Let me now determine at which biaxial strain in the (001) plane the volume per atom of Al4Ni2IrRu (Pmm2) equals 12.99 Å³ to within 0.02 Å³. I calculate it with PET-OMat-S, running UPET 0.3.1. The runs I have available cover 0, +0.75, +1.5 and +2.25 % and nothing in between.

My first calculation is at 0 %. It gives 12.89 Å³. The current result is too low. I use the fact that stretching a crystal usually gives it more volume, so +1.5 % is the natural next step. It gives 13.12 Å³. From a straight line through the two latest points I estimate about +0.65 %. So I run at +0.75 %, the nearest setting available, and find 13.00 Å³. That meets the target 12.99 Å³ within the tolerance, and I stop.